We want to find the biaxial strain in the (001) plane at which NaYCo4O8 (F-43m) has a volume per atom of 10.41 Å³, to within 0.01 Å³. The calculations use r2SCAN in VASP. Calculations can be done at -3, -2, -1 and 0 % and at no other settings.

At 0 %, the first result is 10.45 Å³. We are too high at the moment. Recall that stretching a crystal usually gives it more volume. Following that, we try -1 % next, which gives 10.41 Å³. That meets the target, so we stop after two runs.